The task is to determine the biaxial strain in the (0001) plane at which the density of Na2TaNbO6 (R3) reaches 5.22 g/cm³, within 0.02 g/cm³. This is addressed by calculations with PBE in Quantum ESPRESSO 7.5. Calculations are available only at the following settings: -2, -1, 0, +1 and +2 %.

An initial run is made at -2 % and gives 5.36 g/cm³.

At this stage the result is too high. It is known that stretching a crystal usually lowers its density. The search therefore moves to -1 %, where the value is 5.29 g/cm³.

Drawing a straight line through the two most recent results gives an estimate of about 0.0 %. At 0 %, the nearest setting available, the value is 5.21 g/cm³.

This is within the tolerance of the target, and the search ends.